The aim is to find the strain along [100] under uniaxial stress at which FeCoNi2B4 (Pm) has a density of 7.277 g/cm³, to within 0.004 g/cm³. The runs use PBE in VASP. Only the settings -3.6, -2.4, -1.2 and 0 % are available, so the search is limited to these values.

First setting: -3.6 %. Result: 7.303 g/cm³. Our value is too high, and stretching a crystal usually lowers its density. The search therefore moves to -1.2 %, where we get 7.245 g/cm³. From the last two runs, a linear estimate points to -2.5 %. Rounding to the nearest available setting, we run at -2.4 % and obtain 7.275 g/cm³. That is within the tolerance, and the search ends after three runs.

Below is the full list of runs, kept in the order in which they were done.

| strain (%) | density (g/cm³) |
|---|---|
| -3.6 | 7.303 |
| -1.2 | 7.245 |
| -2.4 | 7.275 |